We sought the crystal among 12 crystals of space group Fm-3m that contain oxygen whose band gap is 2.00 eV, within 0.10 eV. The band gap was calculated for one candidate at a time with LDA in SIESTA. The following table reports, for each candidate, the formation energy obtained in earlier calculations.

| candidate | formation energy (eV/atom) |
|---|---|
| Sr2VInO6 | -2.8814 |
| Rb2NbSbO6 | -2.3365 |
| Ba2TaAlO6 | -3.5504 |
| Ba2NaBrO6 | -1.8998 |
| Ca2ScTaO6 | -3.5959 |
| Sr2TaInO6 | -3.1044 |
| Ba2BiAsO6 | -2.3179 |
| Ba2CaMoO6 | -3.2215 |
| Sr2CaMoO6 | -3.1327 |
| Sr2NbInO6 | -3.0192 |
| Sr2ZrPdO6 | -2.8774 |
| TaPb2BiO6 | -1.9559 |

For crystals of space group Fm-3m that contain oxygen, earlier results indicate that the band gap is mostly smaller where the formation energy is higher. The choice of candidates follows this trend.

For the first candidate, Ba2NaBrO6, the band gap came out as 0.54 eV.

To raise the result, the next candidate needed a lower formation energy. Ba2BiAsO6, with -2.3179 eV/atom, gave 1.29 eV.

From the last two results, a linear estimate puts the target at a formation energy of roughly -2.7137 eV/atom. Among those left, Sr2ZrPdO6 is nearest with -2.8774 eV/atom. It yielded 1.40 eV.

Since the value was below the target, we chose a crystal with a lower formation energy. The choice was Sr2CaMoO6, at -3.1327 eV/atom, which gave 1.98 eV.

It is therefore the crystal that was looked for. The search required four runs.